The aim is a density of 6.377 g/cm³ for Zn3Hg5SeS7 (P3m1), within 0.004 g/cm³. The biaxial strain in the (11-20) plane required is searched for with PBE in VASP. No settings other than -1.5, -1, -0.5 and 0 % were considered in the runs.

Starting at -0.5 %, a value of 6.320 g/cm³ is obtained. So far the value is too low. -1 % is tried next, since stretching a crystal usually lowers its density. It gives 6.348 g/cm³.

A straight line through the last two runs reaches the target at about -1.52 %. The nearest available setting, -1.5 %, gives 6.376 g/cm³. The target is thus met within the tolerance after three runs.